The target is a transverse strain of -0.196 % for ZnSnO3 (R-3), to within 0.020 %. The setting varied is strain along [0001] under uniaxial stress, and each run uses rigid-ion Morse in LAMMPS. Of all possible settings, only -1, -0.5, +0.5 and +1 % are covered by calculations.

The first run, at +0.5 %, gives -0.096 %.

Given that a crystal that is stretched in one direction usually shrinks across it, and that the present result is too high, the search continues with +1 %. The value there is -0.187 %. The search is complete after two runs, since the result lies within the tolerance.